Screening crystals that contain bismuth for a target minimum direct gap

Which of 13 crystals that contain bismuth has a minimum direct gap of 1.7 eV, within 0.1 eV? We calculate the minimum direct gap for one candidate at a time with HSE06 in the unnamed code. The crystal structures come from a prior relaxation with PBE+D3(BJ). Below, each candidate appears with its known mean atomic mass.

```
candidate         mean atomic mass (u)
AuBiF4 (Cmmm)                    80.32
TiBiO3 (R-3)                     60.97
TaBiC2 (R3m)                    103.49
Bi2TeSeS (R3m)                  131.32
Bi2Sb2Te5Se (Cm)                137.85
Bi2Te2S (R-3m)                  141.04
ScBiTe2Se (R3m)                 117.62
AlBiO3 (R-3)                     56.79
BiSbTe2Se (R3m)                 132.98
AuBiBr4 (Cmmm)                  120.93
LiBiSO (P4/nmm)                  65.99
BiAsTe2Se (R3m)                 123.61
Bi2Te2Se (R-3m)                 150.43
```

Among crystals that contain bismuth, a higher mean atomic mass mostly goes with a smaller minimum direct gap, according to earlier results. The search uses this to choose among the candidates.

We start with Bi2Te2S, which gives 0.5 eV.

Too low, so we turn to TaBiC2, whose mean atomic mass of 103.49 u is lower. It gives 1.7 eV.

This meets the target of 1.7 eV, and the search stops after two runs.